We want to find the shear strain between [001] and [110] at which the band gap of AlAs (zinc blende) reaches 1.193 eV, within 0.010 eV. To answer this, we run PBEsol calculations in the unnamed code. Calculations can be run only at the settings 0, +1.5, +3 and +4.5 %.

A first run at 0 % gives a value of 1.343 eV.

Too high at the first, end-of-range setting. That leaves settings on one side only. The next, +3 %, gives 1.190 eV. With this, the target of 1.193 eV is met within the tolerance, and we stop.